At which biaxial strain in the (11-20) plane does the volume per atom of Ti2InC (P6_3/mmc) come to 14.829 Å³? The tolerance is 0.030 Å³. Runs are done with PET-OMAD-S in UPET 0.3.1. The available settings are -1.5, -0.75, 0, +0.75 and +1.5 %. No others can be run.

At -1.5 %, the first calculation gives 14.331 Å³.

Current value: too low. Since stretching a crystal usually gives it more volume, the search moves toward 0 %. The run at 0 % gives 14.658 Å³.

A straight line through the last two runs reaches the target at about +0.78 %. The nearest available setting is +0.75 %. It gives 14.824 Å³.

This is close enough. The search is complete after three runs.